## Matching a set mean nearest-neighbour distance within crystals that contain iridium

One candidate at a time, calculations with PBE in Quantum ESPRESSO 7.5 determine the mean nearest-neighbour distance until one of 13 crystals that contain iridium gives 2.0276 Å within 0.0300 Å. The following table lists the mean atomic mass of each candidate, which is already known.

```
candidate    structure  mean atomic mass (u)
ZrIr3       Cu3Au type                 167.0
TaCoCuIr          Pmmm                 123.9
NiCuIrRu          Pmm2                 103.9
Co2NiIr         P4/mmm                  92.2
Mn6CoIrN2        Fm-3m                  60.9
NbIrGe            Pnma                 119.3
Co2Ir           I4/mmm                 103.4
LiGaIr4O8        F-43m                  69.5
Pt2Ir             Immm                 194.1
TaIrSi2         Pmn2_1                 107.3
PtIrO4            Cmmm                  75.2
In6IrGe2O8       Fm-3m                  67.9
FeNi2Ir           Pmm2                  91.4
```

In earlier results for crystals that contain iridium, the mean nearest-neighbour distance is mostly larger when the mean atomic mass is higher. The candidates are chosen with this in mind.

The first candidate is TaCoCuIr. Its mean nearest-neighbour distance is 2.6226 Å. The result exceeds the target. The search moves to a lower mean atomic mass and takes In6IrGe2O8 (67.9 u), which gives 2.0648 Å. By a linear estimate, the target corresponds to a mean atomic mass of about 64.2 u. Of the candidates left, Mn6CoIrN2 with 60.9 u comes closest and returns 2.0345 Å. The search ends here, after three runs, with this crystal as the answer.